**Which of the crystals of space group I-4m2 that contain phosphorus has the wanted elastic constant C44?**

This search covers 11 crystals of space group I-4m2 that contain phosphorus. The target is an elastic constant C44 of 48.85 GPa, within 1.00 GPa. We run MACE-MPA-0 in MACE 0.3.16 for one candidate at a time. Earlier calculations give the formation energy of each candidate. The table lists them.

| candidate | formation energy (eV/atom) |
|---|---|
| LuCoCuP2 | -0.775 |
| Al3Ga4As6P | -0.426 |
| GaIn2Sb2P | -0.151 |
| Al3AsP2 | -0.584 |
| GaIn2Bi2P | -0.031 |
| Ga3As2P | -0.371 |
| Ga3AsP2 | -0.401 |
| In3AsP2 | -0.237 |
| Al5As4P | -0.510 |
| GaB2PN2 | -0.333 |
| Ga5AsP2N2 | -0.227 |

Among crystals of space group I-4m2 that contain phosphorus, the elastic constant C44 is mostly lower where the formation energy is higher. This is known from earlier results. We choose candidates with it in mind. The first candidate is Ga5AsP2N2. The calculation gives 42.26 GPa. The result is too low, so we go to a lower formation energy. The next candidate is In3AsP2 (formation energy -0.237 eV/atom). We get 35.62 GPa. With In3AsP2, we are further from the target than before. The rule of thumb is not exact, and the formation energy is not the whole story. We continue. Since the value is too low, the next candidate is Ga3As2P, with a lower formation energy of -0.371 eV/atom. Its result is 49.73 GPa. This matches the target of 48.85 GPa. The search ends here.